The task: find the biaxial strain in the (001) plane at which Sc2Al3Mo4C3 (Cmcm) has an in-plane stress of -2.6 GPa, within 0.5 GPa. We use PBE in GPAW 26.7.0 for each run. Keep the available settings in mind. They are -1.6, -0.8, +0.8 and +1.6 %, and nothing in between.

First run: at +1.6 %, we get 4.2 GPa.

The last value was too high. Since more stretching needs more tensile stress, the right move is toward -0.8 %. The result there is -2.4 GPa. Good, that is within the tolerance. No more runs are needed.